Among 10 crystals of space group P3m1, one with a volume per atom of 24.8 Å³ within 0.4 Å³ is sought. PBEsol+U calculations in VASP treat one candidate at a time. The candidates and their mean atomic masses, known in advance:

```
candidate   mean atomic mass (u)
LiCrAsI                    65.19
ZnCd3Se2S2                 78.08
Zn2SeS                     60.45
Zn5PbS6                    60.54
LiCrAsCl                   42.33
Cd3HgSe2S2                 94.99
BeCd3Se2S2                 71.04
Hg2SeS                    128.05
Mg2ZnCdO4                  36.30
Cd2SeS                     83.96
```

Among crystals of space group P3m1, a higher mean atomic mass has mostly gone with a larger volume per atom in earlier results. The choice of the next candidate relies on this, within crystals of space group P3m1 only. Starting with Cd2SeS, the calculated volume per atom is 26.5 Å³. This is too high, so a crystal with a lower mean atomic mass is next: ZnCd3Se2S2, with 78.08 u. It gives 24.9 Å³. This crystal is the one that was looked for. No further candidates are checked.